The goal here is to find, among 12 bromine-doped crystals, a crystal with a maximum gap near the Fermi level of 0.99 eV, within 0.10 eV. Each candidate is calculated separately with PBE in GPAW 26.7.0.

Earlier calculations give the distance to the site's neighbours for every candidate, as shown in the following table.

| candidate | crystal structure | defect | mean distance to neighbours (Å) |
|---|---|---|---|
| Bi3SbTe6 | – | Br-doped, sheet, cell of 20 atoms | 3.299 |
| SiGeSe2S2 | C2 | Br-doped, cell of 36 atoms | 2.631 |
| Al2CS | R3m | Br-doped, cell of 28 atoms | 2.623 |
| SnS2 | Fd-3m | Br-doped, cell of 24 atoms | 2.922 |
| GeSnTeSe | R3m | Br-doped, cell of 28 atoms | 3.022 |
| CsRbCl2O6 | R3m | Br-doped, cell of 30 atoms | 1.703 |
| Zn3CdSe4 | Pmm2 | Br-doped, +1.2% biaxial strain in the (100) plane, cell of 32 atoms | 2.791 |
| NaScCl4 | Pbcn | Br-doped, cell of 24 atoms | 2.566 |
| WS2 | – | Br-doped, sheet, cell of 36 atoms | 2.669 |
| W2MoSeS5 | – | Br-doped, sheet, cell of 27 atoms | 2.699 |
| Pt4SeS7 | – | Br-doped, sheet, cell of 36 atoms | 2.715 |
| Hf3Se2S4 | – | Br-doped, sheet, cell of 27 atoms | 2.843 |

Earlier results for bromine-doped crystals show that those with a larger distance to the site's neighbours mostly have a smaller maximum gap near the Fermi level. We use this to guide the choice of the next candidate.

1. The first candidate is Br-doped NaScCl4, with a maximum gap near the Fermi level of 3.50 eV.
2. Too high. The next choice is Br-doped Bi3SbTe6, with a larger distance to the site's neighbours of 3.299 Å, and it yields 0.52 eV.
3. From a linear estimate, a distance to the site's neighbours of about 3.183 Å should hit the target. Of the remaining crystals, Br-doped GeSnTeSe is closest at 3.022 Å, and its result is 0.43 eV.
4. Here the rule of thumb fails: the result for Br-doped GeSnTeSe lies further from the target. Other things besides the distance to the site's neighbours matter, and we go on. Since the result is below the target, we look for a smaller distance to the site's neighbours. Br-doped Hf3Se2S4, at 2.843 Å, gives 1.02 eV.

That is close enough to 0.99 eV, and the search among the crystals is complete.